# How we picked a crystal by its Fermi velocity from crystals of three elements

Here the task was to find, among 8 crystals of three elements, a crystal with a Fermi velocity of 6.194 ×10⁵ m/s (tolerance 0.100 ×10⁵ m/s). We worked through them one by one with PBE+D3 calculations in Quantum ESPRESSO. All the crystal structures had been relaxed beforehand with PBE, and those were the structures the calculations used.

This was the mean atomic mass we already knew for each candidate:

```
candidate       mean atomic mass (u)
GeSn2C (P-4m2)                 80.52
CuSbSe2 (R3m)                  85.81
CuSbTe2 (R3m)                 110.13
GePb2C (P-4m2)                124.76
BSi2N (Pmm2)                   20.25
Si2GeC (P-4m2)                 35.20
BP2N (Pmm2)                    21.69
InAuP2 (P-4m2)                 93.43
```

Earlier work on crystals of three elements had shown that a higher mean atomic mass mostly meant a lower Fermi velocity, so we chose accordingly.

1. Our first calculation was for Si2GeC and gave a Fermi velocity of 4.686 ×10⁵ m/s.
2. That was too low, so the next crystal had a lower mean atomic mass. It was BSi2N, with 20.25 u, and it gave 8.086 ×10⁵ m/s.
3. From the last two results, a straight line gave about 28.57 u as the mean atomic mass to aim for. Among the remaining crystals BP2N was closest, at 21.69 u, and it gave 6.259 ×10⁵ m/s.

That matched the target of 6.194 ×10⁵ m/s, and the search ended after three runs.